### Pressure as a handle on the mean nearest-neighbour distance of ZrTi6PtSi8 (Pm)

Let's find, for ZrTi6PtSi8 (Pm), the pressure at which the mean nearest-neighbour distance is 2.4513 Å, allowing 0.0020 Å either way. The calculations are done with PBEsol in VASP. Before guessing, remember that the setting can only be 0, 2.5, 5 and 7.5 GPa, because those are the runs we are able to do.

At 5 GPa, the first calculation comes out at 2.4625 Å.

We are too high at this point. The physics helps here: pressure usually brings the atoms closer together. So we move to 7.5 GPa, and that gives 2.4523 Å. Close enough to 2.4513 Å, and the search ends after two runs.